### Which biaxial strain in the (100) plane puts the in-plane stress of Y2GaInN4 (P-42m) where we want it

The question is at which biaxial strain in the (100) plane the in-plane stress of Y2GaInN4 (P-42m) reaches -0.839 GPa, within 0.200 GPa. I answered it with SevenNet-0+D3(BJ) calculations in SevenNet 0.13.0. The settings available are -1.5, -0.75, +0.75 and +1.5 %. No other values can be run.

Starting at +0.75 %, the run gives 0.807 GPa.

At this point the result is too high. The physics helps here: more stretching needs more tensile stress. So -0.75 % is the sensible next step, and it returns -0.844 GPa. That meets the target within the tolerance, and the search ends here.